## Screening crystals that contain nitrogen by mean nearest-neighbour distance

Among 11 crystals that contain nitrogen, I looked for one with a mean nearest-neighbour distance of 2.074 Å, within 0.020 Å. I calculated the mean nearest-neighbour distance with PET-OMat-S in UPET 0.3.1, one candidate at a time.

The table below gives the known mean atomic mass of every candidate.

```
candidate     structure  mean atomic mass (u)
Hf2TiNb2C2N3       Imm2                  65.7
Zr4Al2CN          P-31m                  55.6
Ti3N2              R-3c                  34.3
Y4GaN5              R3m                  49.5
TiVMo2N4          P-6m2                  43.3
FeN           rock salt                  34.9
In2AsN               Pm                  79.6
Al3P2N             Imm2                  26.2
Al5P2N3            R-3m                  23.9
In5Sb3N2          I-4m2                  96.7
HfTi2W3N6          P3m1                  75.8
```

I chose candidates using a trend from earlier results for crystals that contain nitrogen. Within this group, a higher mean atomic mass is mostly accompanied by a larger mean nearest-neighbour distance.

I calculated In5Sb3N2 first. The result was 2.508 Å.

The value lies above the target, so I went on to Ti3N2, whose mean atomic mass is lower (34.3 u). It gave 2.076 Å.

That matches the target of 2.074 Å within the tolerance, which makes this crystal the one sought. The search took two runs.